Calculations with HSE06 in VASP 6.6.1 are used to find the pressure at which the band gap of Pb2SeS (R-3m) comes to 0.654 eV, within 0.007 eV. The calculations start from structures that had been relaxed beforehand with PBEsol. Runs are possible at 0, 0.5, 1 and 2 GPa, and not at any setting in between.

The result of the first run, at 2 GPa, is 0.580 eV.

A result below the target from the first run, made at an extreme setting, leaves only one side of the range to explore. The search therefore moves to 0.5 GPa, where the value is 0.689 eV.

The last two results, joined by a straight line, reach the target at about 0.98 GPa. A run at 1 GPa, the nearest setting, gives 0.650 eV.

Since this falls within the tolerance, the search is complete after three runs.